At which biaxial strain in the (001) plane does the minimum direct gap of Sr2HfSnO6 (I4/m) reach 6.23 eV, within 0.05 eV? We answer this with HSE06@PBE calculations in GPAW. Before these calculations, all structures were relaxed with PBEsol. The choice is restricted to the settings -3, -1.5, 0, +1.5 and +3 %, since runs are possible at these values only.

A first calculation at 0 % yields 6.01 eV. The value is below the target. One run alone cannot tell us the direction, so we try -1.5 % next and obtain 6.24 eV. That is within the tolerance, so the search stops here.